The search covers 12 crystals that contain sodium, with the goal of a band gap of 1.997 eV within 0.100 eV. One candidate at a time is calculated with RPBE, run in GPAW. The calculations start from structures that had previously been relaxed with PBE. The mean atomic mass is already known for each candidate and is listed in the following table.

```json
[
  {"candidate": "NaAgO (half-Heusler)", "mean atomic mass (u)": 49.0},
  {"candidate": "NaLiTaNbO6 (R3)", "mean atomic mass (u)": 40.0},
  {"candidate": "Na2Li4MnCl8 (I4/mmm)", "mean atomic mass (u)": 27.5},
  {"candidate": "NaLaZr2O6 (Pmm2)", "mean atomic mass (u)": 44.0},
  {"candidate": "NaLiAg8Cl10 (P-1)", "mean atomic mass (u)": 62.4},
  {"candidate": "NaC (I4_1/acd)", "mean atomic mass (u)": 17.5},
  {"candidate": "Na2TaNbO6 (P4/mmm)", "mean atomic mass (u)": 41.6},
  {"candidate": "K2NaNb3O9 (P3m1)", "mean atomic mass (u)": 34.9},
  {"candidate": "Na2TaNbO6 (P4/m)", "mean atomic mass (u)": 41.6},
  {"candidate": "KNaLa2Ti4O12 (Imm2)", "mean atomic mass (u)": 36.2},
  {"candidate": "NaLaHf2Te6 (Amm2)", "mean atomic mass (u)": 128.4},
  {"candidate": "Na4Li2MnCl8 (I4/mmm)", "mean atomic mass (u)": 29.6}
]
```

Previous work on crystals that contain sodium indicates that a higher mean atomic mass usually accompanies a smaller band gap. This relation helps decide which candidate to try next. For NaLiTaNbO6, the first candidate, the result is 3.228 eV. The value is above the target. The next candidate therefore has a higher mean atomic mass: NaLiAg8Cl10, at 62.4 u, gives 1.550 eV. Joining the last two results with a straight line points to a mean atomic mass of about 56.4 u. Among those still untried, NaAgO (49.0 u) is nearest, and its result is 0.000 eV. The calculation for NaAgO did not follow the rule of thumb, as its result lies further from the target. The mean atomic mass is thus only a rough guide, and the search proceeds. As the result falls short of the target, we turn to a crystal with a lower mean atomic mass, namely Na2TaNbO6 (P4/mmm) (41.6 u), which yields 1.949 eV. The result falls within the tolerance, so this crystal is the one sought, found after four runs.